This part records a search among 13 crystals that contain nitrogen for a band gap of 1.68 eV, within 0.09 eV. Each candidate was calculated on its own with WC in GPAW. Before these calculations, the crystal structures were relaxed with PBE.

Each candidate is listed below with its mean atomic mass, known in advance.

| candidate | structure | mean atomic mass (u) |
|---|---|---|
| Li16Sb2N8O | R-3 | 17.9 |
| Y2ScBN4 | Pmm2 | 36.2 |
| Sc3AlGa2N6 | P3m1 | 32.1 |
| Y2ScAlN4 | Pmm2 | 38.2 |
| Al2Ga3InN6 | Cm | 38.5 |
| Sc3AlInN5 | Imm2 | 34.7 |
| CrMoCN | R3m | 43.5 |
| Ge2SiN4 | Cc | 32.8 |
| YInN2 | R-3m | 57.9 |
| CrWCN | R3m | 65.5 |
| NbMo2N3 | Immm | 54.5 |
| Zr3Ge3N8 | R3 | 43.1 |
| GaN | zinc blende | 41.9 |

In my earlier results for crystals that contain nitrogen, those with a higher mean atomic mass mostly have a smaller band gap. I used this to guide the choice, but only within crystals that contain nitrogen.

1. First I calculated CrMoCN and got 0.00 eV.
2. Too low. I picked Li16Sb2N8O next, with a lower mean atomic mass of 17.9 u, and obtained 2.34 eV.
3. The result was above the target, so the next run was Sc3AlGa2N6, with its higher mean atomic mass of 32.1 u. It gave 2.49 eV.
4. With Sc3AlGa2N6 the value moved away from the target, which the rule of thumb did not predict. The mean atomic mass is not the whole story, and I continued. Since the result was too high, the next candidate needed a higher mean atomic mass. I chose Zr3Ge3N8, with 43.1 u, and got 1.14 eV.
5. The last two results place the target at a mean atomic mass of about 38.7 u on a straight line. Nearest among the remaining crystals is Al2Ga3InN6 (38.5 u), which gave 1.66 eV.

Al2Ga3InN6 gives 1.66 eV, close enough to 1.68 eV. In total I needed five runs.